The task is to find which of 12 silicon-doped crystals has a substitution energy of 9.1 eV, to within 0.1 eV. The substitution energy is calculated for one candidate at a time with SevenNet-0 in SevenNet 0.13.0. Earlier calculations give the following values of change in volume per atom for the candidates.

| candidate | crystal structure | defect | change in volume (%) |
|---|---|---|---|
| Ge5Sn3 | R3 | Si-doped, cell of 32 atoms | -0.55 |
| In2Ge2O7 | C2/m | Si-doped, cell of 33 atoms | -1.44 |
| SrAl2GaAs | P3m1 | Si-doped, cell of 30 atoms | -0.61 |
| InAs | zinc blende | Si-doped, cell of 32 atoms | -0.20 |
| Ti9WGe6 | Amm2 | Si-doped, cell of 32 atoms | -0.28 |
| AlIn | R-3m | Si-doped, cell of 32 atoms | -2.02 |
| ThRu2Ge2 | I4/mmm | Si-doped, cell of 25 atoms | -0.53 |
| SrLaGaO4 | I4mm | Si-doped, cell of 35 atoms | -1.59 |
| Al2GaInO6 | R3 | Si-doped, cell of 40 atoms | -1.11 |
| GaAlAs2 | P-4m2 | Si-doped, +2% biaxial strain in the (001) plane, cell of 32 atoms | -0.23 |
| AlB5N6 | R3 | Si-doped, cell of 48 atoms | 4.85 |
| Ge7C | P3m1 | Si-doped, cell of 32 atoms | -0.51 |

In silicon-doped crystals, earlier calculations show the substitution energy tending to be higher when the change in volume per atom is larger. Candidates are chosen with this in mind.

1. The first calculation, for Si-doped SrLaGaO4, yields -1.7 eV.
2. This is below the target, so a crystal with a larger change in volume per atom was chosen next: Si-doped AlB5N6, whose change in volume per atom is 4.85 %. It gives 9.1 eV.

The result lies within tolerance of the target of 9.1 eV, so the search closes with this crystal.